The pressure is sought at which Si3Ge3PbC (R3m) has a density of 5.182 g/cm³, to within 0.020 g/cm³. The density is calculated with GFN1-xTB using tblite. Runs can be performed at 0, 1.5, 3 and 6 GPa, and at no other setting.

The search starts at 0 GPa, with a result of 5.100 g/cm³.

It is known that pressure raises the density. As the value was too low, the search moved to 1.5 GPa, and the result was 5.187 g/cm³. The result agrees with the target of 5.182 g/cm³ within the tolerance, so no further runs were made.